# Screening films with (010) faces for a prescribed ionisation energy

This search goes through 12 films with (010) faces to find an ionisation energy of 5.390 eV within 0.100 eV. The calculations use LDA in GPAW 26.7.0, one candidate at a time. The crystal structures had been relaxed beforehand with a different method, PBEsol.

We list the band gap of the candidates in the table below. The values are taken from earlier calculations.

```
candidate          crystal structure    film  band gap (eV)
Bi2Sb2Te3Se3(010)               C2/m   8.4 Å            0.6
Sn2TeS(010)                       Cm   4.3 Å            1.1
Si2GeN4(010)                  P2_1/m   7.4 Å            1.0
GeSnTe2(010)                      Cm   6.4 Å            0.4
GaHO2(010)                      Pnma   6.0 Å            2.9
PbCl2(010)                      Pnma   9.0 Å            3.3
Al3InAs4(010)                     Cm   8.2 Å            1.1
TiO2(010)                       Pbca   4.6 Å            3.2
GeSnO4(010)                     Cmmm   6.6 Å            1.3
Cs2RbKS6(010)                     Cm   7.6 Å            1.5
MgZn2CdTe4(010)                   Cm  11.0 Å            1.7
In2SbAs(010)                      Cm  13.4 Å            0.5
```

The choice of candidates is guided by earlier results for films with (010) faces. In these, the ionisation energy is mostly higher when the band gap is larger. The first candidate is GeSnO4(010), with an ionisation energy of 8.005 eV. Since the value is too high, GeSnTe2(010) is taken next for its smaller band gap of 0.4 eV. The result is 4.649 eV. From a straight line through the last two results, the target lies at a band gap of about 0.6 eV. The next candidate is Bi2Sb2Te3Se3(010), with 0.6 eV. Its result is 4.754 eV. Too low a result calls for a larger band gap. The candidate Al3InAs4(010), at 1.1 eV, gives 5.364 eV. This value is within the tolerance. The search ends with this crystal, after four runs.